Finding a chosen electron affinity among films with (110) faces

The aim is to find, among 12 films with (110) faces, a crystal whose electron affinity is 4.04 eV, to within 0.20 eV. Candidates are calculated one after the other using PBE+rVV10L in VASP. The crystal structures were relaxed with PBE before these calculations. The band gap of each candidate comes from earlier calculations and is collected in the following table.

| candidate | crystal structure | film | band gap (eV) |
|---|---|---|---|
| NaCl(110) | – | 8 Å, Na at the surface | 4.22 |
| CsI(110) | CsCl type | 9.9 Å | 3.18 |
| NaLiCl2(110) | – | 8 Å, Li at the surface | 4.46 |
| BaSrO2(110) | P4/mmm | 8.2 Å | 1.74 |
| Ge2N2O(110) | Imm2 | 11.8 Å | 1.65 |
| BAs(110) | zinc blende | 20.4 Å | 0.28 |
| NaLaO2(110) | I4_1/amd | 8.5 Å | 1.61 |
| NaAgCl2(110) | – | 8 Å, Ag at the surface | 2.20 |
| TiSnS4(110) | Imma | 10.2 Å | 0.86 |
| SiGe(110) | zinc blende | 15.8 Å, H-capped | 0.87 |
| K2IBr(110) | P4/mmm | 5.9 Å | 3.29 |
| KNaCl2(110) | – | 8 Å, K at the surface | 4.27 |

Earlier results for films with (110) faces show that those with a larger band gap mostly have a smaller electron affinity, which helps guide the choice.

Starting with TiSnS4(110), the calculation gives 5.43 eV. Since the result is above the target, a crystal with a larger band gap comes next. BaSrO2(110), at 1.74 eV, gives 1.37 eV. Drawing a straight line through the two latest results, the target should lie near a band gap of 1.16 eV. The closest remaining candidate is SiGe(110) (0.87 eV), which yields 3.61 eV. After three runs, the search ends without a match. The results so far and the rule that guided the search point to a band gap between 0.86 eV and 0.87 eV, but none of the untried candidates falls in that range. The closest result was that of SiGe(110), at 3.61 eV.